Which of 10 crystals of space group Amm2 reaches a Debye temperature of 497.33 K, within 9.00 K? We answer this with MACE-MPA-0 in MACE, calculating one candidate at a time.

Earlier calculations supply these values of the volume per atom for the candidates:

\begin{tabular}{lr}
\hline
candidate & volume per atom (Å³) \\
\hline
YTi2CoH6 & 8.6 \\
Zr3Ta3Mo2Si4 & 16.7 \\
MgFeS2O8 & 12.0 \\
GaIn3SbP3 & 27.2 \\
ZnCdSn4O10 & 14.1 \\
W4Si7Ge & 13.7 \\
Ti3Ni5 & 12.6 \\
TlSn2SbO6 & 14.5 \\
Ga2In2SbP3 & 25.8 \\
Sc3Hf3FeTe2 & 21.5 \\
\hline
\end{tabular}

Earlier results for crystals of space group Amm2 show that those with a larger volume per atom mostly have a lower Debye temperature. This guides the choice among the candidates.

1. First, we calculate TlSn2SbO6 and obtain 348.96 K.
2. To raise the value, the next candidate is YTi2CoH6, with a smaller volume per atom of 8.6 Å³. It gives 498.75 K.

The result falls within the tolerance of the target, so this crystal is the one sought, found after two runs.